The density of Ca2GeO4 (I4/mmm) is to be brought to 4.30 g/cm³, within 0.01 g/cm³, by choice of the biaxial strain in the (100) plane. Runs at several settings are calculated with rigid-ion Morse in LAMMPS. The runs are restricted to -0.75, 0, +0.75 and +1.5 %.

The first run is made at +0.75 %, and 4.34 g/cm³ is obtained.

Because stretching a crystal usually lowers its density, a value that is too high indicates on which side the next setting should lie. The setting +1.5 % was taken and yielded 4.30 g/cm³.

The search ends at +1.5 %, where 4.30 g/cm³ is obtained, after two runs.